### Biaxial strain in the (010) plane required for a specified electronic permittivity in Ga2O3 (C2/m)

For Ga2O3 (C2/m), the biaxial strain in the (010) plane is varied until the electronic permittivity equals 3.86 within 0.01. Each run is an r2SCAN+D3(BJ)-ATM calculation in the unnamed code. The geometries used here come from an earlier relaxation with r2SCAN. The accessible settings are limited to -1.5, 0, +1.5 and +3 %.

Run 1 at +1.5 %: 3.81. The result is below the target. A second run at 0 % is needed to see which way to go, and it gives 3.77. From a straight line through the two latest results, the target falls at roughly +3.4 %. The closest available setting is +3 %. It yields 3.86. This satisfies the tolerance, so no further runs are needed. Total: three runs.